This page tracks a search among 13 crystals of space group R3m that contain oxygen. The goal is a density of 6.51 g/cm³, give or take 0.20 g/cm³. Candidates are calculated one by one with MACE-MPA-0 in MACE 0.3.16.

Known values of mean atomic mass for the candidates:

| candidate | mean atomic mass (u) |
|---|---|
| FeAsO3 | 35.75 |
| SrTiO2 | 41.87 |
| TiSnPb2O6 | 67.70 |
| MgScGaO4 | 29.00 |
| CaSnO2 | 47.70 |
| ZrHf2SnO8 | 57.91 |
| Mg4Zn3O7 | 28.95 |
| ScBiO3 | 60.39 |
| Al4Cd2S7O | 40.94 |
| ScGaO3 | 32.54 |
| YGe3H3O6 | 31.22 |
| GaAsO3 | 38.53 |
| RbKNb2O6 | 40.64 |

We pick candidates using earlier results for crystals of space group R3m that contain oxygen. In that group, mean atomic masses and densities mostly rise together.

First up is FeAsO3, with a density of 4.28 g/cm³.

The result is below the target. The next candidate should have a higher mean atomic mass. We take CaSnO2, whose mean atomic mass is 47.70 u, and get 4.62 g/cm³.

This is too low. So we pick a crystal with a higher mean atomic mass: ScBiO3, at 60.39 u. It gives 6.57 g/cm³.

This is the crystal the search was after. It took three runs to find it.